To find a crystal among 11 crystals of space group P2/m that contain copper whose minimum optical phonon frequency is 105.8 cm⁻¹, within 2.0 cm⁻¹, we run PET-OMat-S calculations in UPET 0.3.1 for one candidate at a time.

For each candidate the bulk modulus is already known from earlier calculations. These values are collected below.

```
candidate    bulk modulus (GPa)
Al2NiCu                  131.30
Co5Cu                    180.19
Co4NiCu2Ir               188.44
Al5Ni2CuRu2              163.18
Co2CuAg                  145.98
Zr3HfCu2                 104.65
Co2CuAg3                 111.09
In6CoCu2Pd3               88.77
NiCu2Ag                  141.60
Al3Cu2Ru5                199.22
Co2Cu                    177.26
```

Earlier results for crystals of space group P2/m that contain copper show that those with a higher bulk modulus mostly have a higher minimum optical phonon frequency. This guides the choice of the next candidate.

The first candidate is In6CoCu2Pd3, and its minimum optical phonon frequency comes out as 38.8 cm⁻¹. Since the result is too low, we move to Co5Cu, whose bulk modulus of 180.19 GPa is higher. Its result is 105.9 cm⁻¹. This is the crystal that was sought, so the search ends here.